The task was to identify which of 9 crystals of space group P-3m1 has a refractive index of 2.71 within 0.06. The refractive index was computed successively for individual candidates with PBEsol in the unnamed plane-wave code.

As a starting point, the table below lists the band gap of each candidate as obtained in earlier calculations.

<table>
<tr><th>candidate</th><th>band gap (eV)</th></tr>
<tr><td>SrCa2F6</td><td>7.00</td></tr>
<tr><td>Y2Se3</td><td>1.02</td></tr>
<tr><td>Y2O3</td><td>4.13</td></tr>
<tr><td>K2TiF6</td><td>5.01</td></tr>
<tr><td>As2O3</td><td>0.76</td></tr>
<tr><td>SrCa2As2</td><td>1.44</td></tr>
<tr><td>Cs3Bi2Br9</td><td>2.39</td></tr>
<tr><td>Ba3TiSn2O9</td><td>2.69</td></tr>
<tr><td>Y2S3</td><td>1.61</td></tr>
</table>

Earlier results for crystals of space group P-3m1 show that those with a larger band gap mostly have a lower refractive index. This trend was used to guide the choice among the candidates.

We began with SrCa2F6, for which the refractive index is 1.52. The value lies below the target. The next candidate, Ba3TiSn2O9, has a smaller band gap of 2.69 eV and gives 2.27. To raise the result, we selected a crystal with a smaller band gap: SrCa2As2, at 1.44 eV. Its calculation yields 2.74. As this value matches the target within the tolerance, the search ends with this crystal, after three runs in total.